# Search for the share of Si replaced by Ge that gives Si (I4/mmm) the wanted lattice parameter a

Here the question is at what share of Si replaced by Ge the lattice parameter a of Si (I4/mmm) comes to 6.7456 Å within 0.0100 Å, and it is answered by r2SCAN calculations run in VASP. Runs are restricted to 0, 37.5, 62.5, 87.5 and 100 %.

The first run, at 0 %, gives 6.6486 Å.

The first run was made at one end of the available range, and its result was too low. Only settings on one side of it therefore remain, and the next run uses 62.5 %, which gives 6.8201 Å.

Next, 37.5 % is chosen as the available setting nearest to 35 %, where a straight line through the last two results meets the target. It gives 6.7458 Å.

That is close enough to 6.7456 Å, and the search concludes after three runs.